**A target formation energy among crystals of space group P2_13**

Which of 9 crystals of space group P2_13 has a formation energy of 0.1229 eV/atom, within 0.0300 eV/atom? The formation energy is calculated with PBEsol in Quantum ESPRESSO, one candidate at a time. Below is the mean nearest-neighbour distance for each candidate, as found in earlier calculations.

| candidate | mean nearest-neighbour distance (Å) |
|---|---|
| MnSn | 2.62 |
| RuSi | 2.38 |
| MoGe | 2.48 |
| NaBrO3 | 1.83 |
| PdSi | 2.55 |
| PtSi | 2.44 |
| MnPb | 2.81 |
| TiGe | 2.61 |
| NiSi | 2.34 |

Earlier results for crystals of space group P2_13 show that those with a larger mean nearest-neighbour distance mostly have a higher formation energy. This guides the choice of candidate. NiSi comes first. Its formation energy is -0.4854 eV/atom. Too low. Next comes MnPb, with a larger mean nearest-neighbour distance of 2.81 Å. Result: 0.5259 eV/atom. A linear estimate from the last two results gives a mean nearest-neighbour distance of about 2.62 Å. The closest remaining candidate is MnSn, with 2.62 Å. It gives 0.1239 eV/atom. This crystal meets the target of 0.1229 eV/atom, and the search ends after three runs.